The biaxial strain in the (110) plane is varied until the phonon-limited hole mobility at 300 K of GaN (zinc blende) lies within 3 cm²/(V s) of 129 cm²/(V s). The phonon-limited hole mobility at 300 K is obtained with r2SCAN in VASP 6.6.1. The mobility also draws on other calculations: HSE06 bands from VASP, and GGA electron–phonon couplings from Quantum ESPRESSO. Only the settings -3, -2, -1 and 0 % are available for calculation.

Starting at 0 %, the result is 94 cm²/(V s). A value that is too low at the end of the range leaves only one direction open. This was the case for the first run. The next run used -1 %. The calculation gave 114 cm²/(V s). A straight line through the last two runs reaches the target at about -1.8 %. The nearest available setting is -2 %, which gives 131 cm²/(V s). The deviation from 129 cm²/(V s) is within the tolerance. In total, the search took three runs.